## Pressure as a route to a target change in volume per atom in Co2CuBiO4 (C2/m)

To find the pressure that brings the change in volume per atom of Co2CuBiO4 (C2/m) to −8.54 % within 0.30 %, runs with LDA in CP2K are made at several settings. Runs could be performed at 5, 10, 15 and 20 GPa and at no other settings.

At 10 GPa, the first run yields −4.90 %. A second run at 15 GPa is needed, because the value is too high and one run does not reveal which way to move. It gives −6.91 %. By a linear estimate from the last two runs, the target lies at about 19.1 GPa. At 20 GPa, the nearest setting available, the value is −8.72 %. That result is within the tolerance, and no further runs were needed.

Below, each of the runs described in this section is listed in the order in which it was made.

| pressure (GPa) | change in volume (%) |
|---|---|
| 10 | −4.90 |
| 15 | −6.91 |
| 20 | −8.72 |